Finding the biaxial strain in the (001) plane that gives ZrNiSn (half-Heusler) a chosen maximum zone-centre phonon frequency without LO shift

The question here is at which biaxial strain in the (001) plane the maximum zone-centre phonon frequency without LO shift of ZrNiSn (half-Heusler) reaches 213.1 cm⁻¹, to within 1.0 cm⁻¹. We answer it with PET-MAD-S 1.6 calculations in UPET. Only the settings -2, -1, 0, +1 and +2 % are available for runs.

The search begins with a run at −2 %, giving 234.9 cm⁻¹. With the first run at the end of the available range and its result too high, the search can only move one way. Next is 0 %, which gives 220.1 cm⁻¹.

From a straight line through the last two runs, the target should lie near +0.9 %. A run at +1 %, the nearest setting on offer, gives 216.2 cm⁻¹. Drawing a straight line through the last two results puts the target at roughly +1.8 %. We therefore run at +2 %, the closest setting available, and get 213.3 cm⁻¹. That is close enough to the target of 213.1 cm⁻¹, and the search stops after four runs.